## Screening of crystals of the Cu3Au type for a target volume per atom

Of 8 crystals of the Cu3Au type, one is sought whose volume per atom comes to 29.6 Å³, within 0.6 Å³. Each candidate is calculated in turn with mBEEF in VASP. The table lists the known mean atomic mass of every candidate.

```
candidate	mean atomic mass (u)
InAu3	176.43
BaPb3	189.73
YPb3	177.63
TiAl3	32.20
SrPb3	177.30
CaPb3	165.42
InPd3	108.52
InCu3	76.36
```

For crystals of the Cu3Au type, earlier results link a higher mean atomic mass to a larger volume per atom in most cases. The choice of the next candidate follows this trend.

Starting with InCu3, the result is 13.5 Å³.

This is too low, so the next candidate has a higher mean atomic mass: BaPb3, at 189.73 u. It gives 33.0 Å³.

A linear estimate from the last two results points to a mean atomic mass of about 169.96 u. The closest remaining candidate is CaPb3, at 165.42 u, which gives 29.6 Å³.

The result lies within the tolerance, so this crystal is the one sought. The search took three runs.